The aim here is to identify, among 13 crystals of space group Cm that contain oxygen, a crystal whose minimum direct gap equals 4.8 eV within 0.1 eV. Candidates are calculated one after another with PBEsol in VASP.

The formation energy of each candidate is known from earlier calculations and is listed below.

| candidate | formation energy (eV/atom) |
|---|---|
| Ba3TiAl2O8 | -2.920 |
| LaP3O8 | -2.239 |
| BaSrBi2O6 | -1.926 |
| BaSrSb2O6 | -2.149 |
| MgVPO6 | -2.413 |
| CdSiO3 | -1.941 |
| Lu2NbAlO7 | -3.242 |
| Y2ZrSiO7 | -3.413 |
| Mg2CdGeO4 | -1.672 |
| Zn2MoSiO7 | -2.025 |
| Ta2BiPSe4O4 | -1.315 |
| Mg2MoSiO7 | -2.584 |
| CdSnO3 | -1.406 |

Among crystals of space group Cm that contain oxygen, a higher formation energy has in earlier results mostly gone together with a smaller minimum direct gap. The search draws on this tendency. MgVPO6 is calculated first and gives 2.2 eV. To raise the result, the search moves to a lower formation energy, selecting Y2ZrSiO7 (-3.413 eV/atom). The value obtained is 4.8 eV. This identifies the crystal sought, and the search concludes after two runs.